Among 12 crystals of space group R32 that contain oxygen we look for a crystal whose minimum direct gap is 1.2 eV to within 0.1 eV. Each candidate is calculated separately with PBEsol, using FLEUR. Before these calculations, the structures had been relaxed with a different method, PBE.

The mean atomic mass of each candidate is already known and listed below.

| candidate | mean atomic mass (u) |
|---|---|
| LaGa2BiO6 | 58 |
| LaYAl2O6 | 38 |
| YTlO3 | 68 |
| ZnSnO3 | 46 |
| YAl2BiO6 | 45 |
| YScO3 | 36 |
| YInO3 | 50 |
| LaScAl2O6 | 33 |
| AlGaO3 | 29 |
| YAlO3 | 33 |
| GaInO3 | 47 |
| MgSiO3 | 20 |

For crystals of space group R32 that contain oxygen, earlier results suggest that a higher mean atomic mass usually comes with a smaller minimum direct gap, so the choice follows that trend.

We start with MgSiO3, which gives 5.0 eV. The last value is too high. Choosing a higher mean atomic mass leads to LaGa2BiO6, with a mean atomic mass of 58 u, which gives 2.4 eV. Since the value exceeds the target, we turn to a crystal with a higher mean atomic mass, YTlO3 (68 u). Its result is 1.2 eV. After three runs, YTlO3 is found to meet the target with 1.2 eV.